For CuH (wurtzite), we are looking for the biaxial strain in the (10-10) plane that gives a band gap of 0.431 eV within 0.020 eV. Each run is a PBE calculation in SIESTA. We can carry out the calculations at -2, -1, 0, +1 and +2 %, and at no other settings.

We started at 0 % and got 0.603 eV. That is too high, and one run doesn't tell us which way to go, so we tried +2 % next. It gives 0.422 eV. That result falls inside the tolerance, which completes the search. An interpolation between the runs puts the setting for exactly 0.431 eV at about +1.90 %.